For SiGe (P3m1), the minimum direct gap depends on the biaxial strain in the (0001) plane. The search seeks a minimum direct gap of 1.293 eV, within 0.020 eV. The calculations use VASP 6.6.1 with mBJ. Before the calculations, all structures were relaxed with PBEsol. Calculations are available only at -0.75, 0, +0.75 and +1.5 %.

The search starts at 0 %. This gives 1.633 eV.

This exceeds the target. A second run is needed to find the direction. At -0.75 %, the value is 1.747 eV.

The last run moved further from the target. The search turns to +0.75 %. This yields 1.488 eV.

By a linear estimate, the target lies at about +1.88 %. The run is made at +1.5 %, the nearest possible setting. It yields 1.281 eV.

The result lies within the tolerance. No further runs were needed.